Among 10 crystals of space group R-3m, we seek one with a longitudinal speed of sound of 4.702 km/s ± 0.200 km/s, computing candidates in turn with PET-OMat-S using UPET. Already known for all candidates is the mean atomic mass, shown below.

| candidate | mean atomic mass (u) |
|---|---|
| InBiTe2 | 144.8 |
| BaCoF6 | 38.8 |
| SiSn4 | 100.6 |
| NiAgRu2 | 92.2 |
| SiGe5N8 | 35.9 |
| Zr5C2N3 | 52.2 |
| Zr2FeNi3 | 69.1 |
| LaPd2Si | 95.0 |
| MnCo2Ni2 | 58.0 |
| In2TeS | 97.3 |

Earlier results show that crystals of space group R-3m with a higher mean atomic mass mostly have a lower longitudinal speed of sound. The selection follows this trend.

The first candidate, SiGe5N8, gives 8.655 km/s. Too high. A higher mean atomic mass is needed, so SiSn4 (mean atomic mass 100.6 u) is calculated, giving 3.713 km/s. Joining the last two results by a straight line gives a mean atomic mass of about 87.7 u for the target. NiAgRu2, with 92.2 u, is nearest and gives 5.325 km/s. From a straight line through the last two points, the target lies at a mean atomic mass near 95.4 u. We calculate LaPd2Si (95.0 u) and obtain 3.940 km/s. No untried candidate has a mean atomic mass between 92.2 u and 95.0 u, the interval implied by the results so far and by the rule guiding the search. The search therefore ends without a match. The closest result is 5.325 km/s, for NiAgRu2.